The task for TiO2 (I4_1/amd) is to find the strain along [100] under uniaxial stress that brings its mean nearest-neighbour distance to 1.9198 Å, within 0.0008 Å, using PBEsol calculations in VASP. We can run at -1.5, -1, -0.5 and 0 %, with nothing in between.

The search starts at 0 %, which gives 1.9299 Å. With the value too high and the fact that stretching a crystal usually moves its atoms apart, -0.5 % is the next setting to run. It yields 1.9258 Å. The target should fall at about -1.23 %, going by a straight line through the last two runs. -1 % is the nearest available choice and gives 1.9219 Å. Fitting a straight line to the last pair of runs points to about -1.27 %. At -1.5 %, the nearest setting on offer, the result is 1.9180 Å. Between the neighbouring settings -1.5 % and -1 % the result passes 1.9198 Å, but neither run lands within tolerance. Best available is -1.5 % (1.9180 Å). Interpolating linearly gives about -1.27 %.